**Screening crystals that contain gallium for a target band gap**

The target was a band gap of 0.86 eV, within 0.10 eV, and the candidates were 13 crystals that contain gallium. I calculated them one at a time with HSE06@PBE in GPAW. Before these runs, the structures had already been relaxed with PBE.

For every candidate the mean atomic mass was already available, as listed below.

| candidate | mean atomic mass (u) |
|---|---|
| GaInO3 (R-3c) | 46.5 |
| Ga4Ag4TeSeS6 (P1) | 69.3 |
| AlGa7N8 (P3m1) | 39.2 |
| Al2GaInSb4 (P-4m2) | 90.7 |
| AlGaSbP (Cm) | 62.4 |
| LiGaO2 (I4_1/amd) | 27.2 |
| YGaN2 (P3m1) | 46.7 |
| LuGa3O6 (Cm) | 48.0 |
| GaInAsP (Pmc2_1) | 72.6 |
| GaIn2BiS6 (R3) | 70.1 |
| ZnAlGa3CdO8 (Cm) | 38.7 |
| Al3Ga2As2P3 (Imm2) | 46.3 |
| GaIn3S6 (R3) | 60.7 |

Earlier results for crystals that contain gallium showed that those with a higher mean atomic mass mostly had a smaller band gap, so I used that to guide the choice.

I started with GaInAsP, which gave 0.99 eV. That was too high, so I took a crystal with a higher mean atomic mass next: Al2GaInSb4, with a mean atomic mass of 90.7 u. It gave 0.92 eV. With this crystal inside the tolerance, the search was complete after two runs.